Here the transverse strain of Co3Ge2 (P-6m2) should come out at -0.36 %, within 0.03 %. The unknown is the strain along [0001] under uniaxial stress. We search for it with PBEsol runs in VASP. Bear in mind that the runs are limited to -1.5, -0.75, +0.75 and +1.5 %.

A first calculation at -1.5 % gives 0.33 %.

The result so far is too high. Physics gives a guide here: a crystal that is stretched in one direction usually shrinks across it. Following it, we choose -0.75 % and obtain 0.17 %.

A straight line through the last two runs reaches the target at about +1.73 %. The nearest setting available is +1.5 %. It gives -0.34 %.

That is close enough to -0.36 %. The search stops after three runs.